### The electron affinity of films that contain strontium: a search for a given value

Calculations with HSE06@PBE in GPAW are performed on one candidate at a time to find which of 13 films that contain strontium has an electron affinity of 1.96 eV, within 0.05 eV. The calculations were carried out on structures that had already been relaxed with PBEsol. As a starting point, the band gap of each candidate, as determined in earlier calculations, is shown below.

```
candidate       crystal structure                    film  band gap (eV)
SrBrF(100)                 P4/nmm                  10.5 Å           5.33
BaSrCl4(101)               P4/mmm                  16.3 Å           6.52
SrCl2(111)               fluorite                   8.0 Å           6.58
SrCaS2(110)                     –  8 Å, Ca at the surface           3.38
Sr2InPO6(110)               Fm-3m                   5.4 Å           3.49
SrSe(110)               rock salt                   6.6 Å           2.01
SrS(001)                rock salt                  14.9 Å           3.50
SrCa2F6(10-10)              P-3m1                  10.2 Å           7.83
SrCa3O4(010)                 C2/m                   6.9 Å           3.53
SrSnO2(010)                P2_1/m                   4.4 Å           3.01
Sr2CN2Cl2(010)               C2/m                   4.2 Å           4.31
BaSrF4(110)                     –  8 Å, Ba at the surface           7.20
Sr3As4(010)                  Fdd2                   8.9 Å           1.22
```

For films that contain strontium, it is known from earlier results that the electron affinity is mostly smaller where the band gap is larger. This relation served as a guide in the search.

For SrSnO2(010), the first crystal calculated, the electron affinity comes out as 2.11 eV. The value is too high, and SrCa3O4(010), having a larger band gap of 3.53 eV, is therefore examined. It gives 1.23 eV. The last two results, joined by a straight line, indicate a band gap of approximately 3.10 eV. The candidate closest to this, SrCaS2(110) (3.38 eV), gives 1.98 eV. This crystal is therefore the one that was sought, and the search was concluded after three runs.